Our question is which of 11 crystals of space group P4/mmm that contain platinum has an elastic constant C11 equal to 334.61 GPa, within a tolerance of 8.00 GPa. We answer it by calculating one candidate at a time, with PBEsol in Quantum ESPRESSO. The following table gives the mean nearest-neighbour distance for every candidate. These values were obtained in earlier calculations.

| candidate | mean nearest-neighbour distance (Å) |
|---|---|
| PdPt | 2.7509 |
| Ti2PtW | 2.7014 |
| FeNiPt2 | 2.6320 |
| ZnPt | 2.6486 |
| PtWMo2 | 2.7654 |
| K2PtCl4 | 2.5539 |
| Al2PtRh | 2.6050 |
| ZnNiPt2 | 2.6243 |
| AlCuPt2 | 2.6338 |
| TiAl2Pt | 2.6820 |
| VPt | 2.6680 |

Among crystals of space group P4/mmm that contain platinum, a larger mean nearest-neighbour distance has mostly gone together with a higher elastic constant C11 in earlier results. This helps us decide which candidate to try next. For the first run we choose Al2PtRh, and obtain 216.92 GPa. The result lies below the target. We therefore turn to ZnPt, which has a larger mean nearest-neighbour distance of 2.6486 Å, and obtain 343.69 GPa. A linear estimate from the last two results suggests a mean nearest-neighbour distance of roughly 2.6455 Å. Among those left, AlCuPt2 is the nearest, at 2.6338 Å. Its result is 336.90 GPa. This crystal therefore meets the target of 334.61 GPa, and the search is complete. It took three runs.